### Target mean nearest-neighbour distance of Au (fcc) and the corresponding thickness of a film with (110) faces

For Au (fcc), the thickness of a film with (110) faces that brings the mean nearest-neighbour distance to 2.866 Å within 0.002 Å was sought through calculations with PET-OMat-S in UPET. The settings available for the runs are limited to 4.3, 8.7, 13 and 17.3 Å.

The search was begun at 17.3 Å, where 2.884 Å was obtained. Since the first run, at the outermost setting, gave too high a value, only one direction was left open. Accordingly, 8.7 Å was examined next, and 2.849 Å was obtained. As the target is bracketed by 8.7 Å and 17.3 Å, the next calculation was carried out at 13 Å, which gave 2.867 Å. This result is within the tolerance, so the search was concluded.

The table below gives every run in the sequence in which it was carried out.

\begin{tabular}{lr}
\hline
thickness (Å) & mean nearest-neighbour distance (Å) \\
\hline
17.3 & 2.884 \\
8.7 & 2.849 \\
13 & 2.867 \\
\hline
\end{tabular}